Using LDA in SIESTA, we search for the biaxial strain in the (010) plane that brings the density of TiWSi2 (Pmn2_1) to 8.815 g/cm³, accepting any result within 0.010 g/cm³. The setup allows runs at -3.6, -2.4, -1.2 and 0 % only, and nothing in between.

Our first calculation was done at −2.4 %. It gives 8.730 g/cm³. Our current value was too low. Physics helps here: stretching a crystal usually lowers its density. That fixes the side of the next setting, −3.6 %, and the run there gave 8.818 g/cm³.

The value is within the tolerance, and we stopped the search at this point, after two runs in total. If we interpolate between the runs, the setting for exactly 8.815 g/cm³ comes out near −3.56 %.